The question addressed here is which of 10 bromine-doped crystals that contain chlorine has a maximum gap near the Fermi level of 4.95 eV, within 0.20 eV. The maximum gap near the Fermi level is calculated for one candidate at a time with PBEsol in VASP 6.6.1.

The table below lists the change in volume per atom of every candidate, taken from earlier calculations.

```
candidate    crystal structure                      defect  change in volume (%)
NaClO3                  P2_1/m  Br-doped, cell of 30 atoms                 1.517
YBi2ClO4                P4/mmm  Br-doped, cell of 32 atoms                 1.011
CaCl2                     Pnnm  Br-doped, cell of 24 atoms                 1.130
CrH12IN4Cl2               C2/m  Br-doped, cell of 40 atoms                 0.868
Cs2AgSbCl6               Fm-3m  Br-doped, cell of 30 atoms                 0.795
SrClF                   P4/nmm  Br-doped, cell of 24 atoms                 1.320
CsLaAsCl                   R3m  Br-doped, cell of 28 atoms                 0.837
Mg4AsCl5                 P-62m  Br-doped, cell of 30 atoms                 1.449
SrCl2                     Pnnm  Br-doped, cell of 24 atoms                 1.184
Cs4ZnCl6                 Im-3m  Br-doped, cell of 33 atoms                 0.812
```

Prior results for bromine-doped crystals that contain chlorine suggest that the maximum gap near the Fermi level is mostly larger where the change in volume per atom is larger, and the search makes use of this relation.

The first calculation concerns Br-doped SrClF and yields a maximum gap near the Fermi level of 5.57 eV.

Because this value is above the target, the next calculation concerns Br-doped SrCl2, whose change in volume per atom is smaller, at 1.184 %. It returns 5.03 eV.

This crystal is therefore the one sought, and the search concludes.